The goal is a maximum zone-centre phonon frequency without LO shift of 630.61 cm⁻¹, with a tolerance of 20.00 cm⁻¹, among 13 crystals of space group P-3m1. We work through them one by one with PET-OMat-S calculations in UPET. From earlier calculations, we already know the volume per atom of each candidate:

| candidate | volume per atom (Å³) |
|---|---|
| CoPt2Si6 | 15.1 |
| Co6Ir | 11.6 |
| BaCd2P2 | 26.2 |
| KAgCl2 | 26.6 |
| LiInB2C2 | 10.1 |
| HfTiN2 | 11.2 |
| PdPtTe2 | 22.2 |
| Ni2Ag3 | 16.4 |
| Hf5TaSi2C4 | 14.3 |
| CoAuSn2 | 19.9 |
| CuAg3Sn4 | 23.0 |
| BaSrSi4 | 24.7 |
| TaMoC2 | 11.1 |

The choice is guided by earlier results for crystals of space group P-3m1, in which a larger volume per atom mostly came with a lower maximum zone-centre phonon frequency without LO shift.

1. For the first run we take Co6Ir and get 281.88 cm⁻¹.
2. The result is below the target, so we pick a crystal with a smaller volume per atom, namely LiInB2C2 at 10.1 Å³, and get 943.60 cm⁻¹.
3. The linear estimate says a volume per atom of about 10.8 Å³. The best match left is TaMoC2, with 11.1 Å³, and it comes out at 640.66 cm⁻¹.

This result falls within the tolerance, which makes this crystal the one being looked for.